Among 10 crystals that contain oxygen, the goal is a bulk modulus of 20 GPa, within 4 GPa. Candidates are calculated individually with r2SCAN using the unnamed plane-wave code. For each candidate we already have the volume per atom from earlier calculations:

| candidate | structure | volume per atom (Å³) |
|---|---|---|
| Ga2GeO5 | C2/c | 11.0 |
| AlGaCu2O4 | P-3m1 | 10.4 |
| ZrTiPb2O6 | P4/mmm | 13.3 |
| Gd4BiSbO4 | P4/mmm | 20.6 |
| Ba2NbAlO6 | P4/mmm | 12.9 |
| LuAl3O6 | R3 | 9.5 |
| Tl2CuAuO2 | C2/m | 21.9 |
| Ti2Pb2O5 | P4/mmm | 13.9 |
| Sr2ZrTiO6 | Amm2 | 13.3 |
| Ca3VO4 | Pm-3m | 12.7 |

Earlier results show that, for crystals that contain oxygen, those with a larger volume per atom mostly have a lower bulk modulus. The choice of candidates follows this. Starting with Ga2GeO5, the calculated bulk modulus is 177 GPa. Since the result is too high, I moved to a crystal with a larger volume per atom, namely Tl2CuAuO2 (21.9 Å³), which gives 22 GPa. This crystal matches the target within tolerance, which ends the search.